For GaAlAs2 (Cm), which biaxial strain in the (001) plane brings the density to 4.48 g/cm³, within 0.01 g/cm³? Each trial is a GFN1-xTB calculation in tblite. The available settings are -1, 0, +1 and +2 %. There are no runs at any other setting.

First run, at -1 %: 4.54 g/cm³.

The value so far is too high. Since stretching a crystal usually lowers its density, the next setting to try is 0 %, on the side that this points to. It gives 4.49 g/cm³. That meets the target of 4.48 g/cm³ within the tolerance, which ends the search.